### Finding the strain along [1-100] under uniaxial stress that gives Zn3Cd2Te4Se (R3m) a chosen mean nearest-neighbour distance

The question is which strain along [1-100] under uniaxial stress brings the mean nearest-neighbour distance of Zn3Cd2Te4Se (R3m) to 2.6319 Å, within 0.0004 Å. Calculations with Stillinger-Weber in LAMMPS answer it. Runs are possible only at -2.4, -1.6, -0.8 and 0 %.

The search starts at 0 %. The result is 2.6399 Å.

So far the result is too high. Since stretching a crystal usually moves its atoms apart, the next setting is -0.8 %. It gave 2.6384 Å.

The value improved but still misses the target. The search moves on to -1.6 % and gets 2.6366 Å.

Right direction, too small a step. The next setting is -2.4 %. It yields 2.6317 Å.

This is within the tolerance. The search ends.